Which of 11 crystals that contain calcium has a maximum zone-centre phonon frequency without LO shift of 271 cm⁻¹, within 20 cm⁻¹? The maximum zone-centre phonon frequency without LO shift is calculated with PET-OMat-S in UPET 0.3.1, one candidate at a time. Here is the mean atomic mass of every candidate, which is known beforehand.

```
candidate  structure  mean atomic mass (u)
BaCaHf2O6     P4/mmm                    63
CaSi            Cmcm                    34
CaHgSn2       P4/mmm                   120
Ca2Ag2TeC      P-6m2                    73
Ca2MgHgPd       Imm2                    82
CaFeCoSb2      I-4m2                    80
Ca2AgAuP2      P-6m2                    74
CaCoF6          R-3m                    27
Ca2MgNiO6     P4/mmm                    26
CaZn2CdO4       Amm2                    43
CaPt2P2       I4/mmm                    98
```

In earlier results for crystals that contain calcium, a lower maximum zone-centre phonon frequency without LO shift mostly came with a higher mean atomic mass, so the mean atomic mass serves as a guide.

Candidate one is CaSi, and it gives 377 cm⁻¹. Above target. Next is CaZn2CdO4, chosen for its higher mean atomic mass (43 u), and it gives 544 cm⁻¹. Contrary to the rule of thumb, CaZn2CdO4 moved the result away from the target. Other factors besides mean atomic mass are at work, so the search continues. Since the value is too high, Ca2MgHgPd is taken next for its higher mean atomic mass of 82 u. The result is 241 cm⁻¹. Using a linear estimate, a mean atomic mass of about 78 u should hit the target. The best match left is CaFeCoSb2, with 80 u, and its result is 262 cm⁻¹. That is a match, which ends the search after four runs.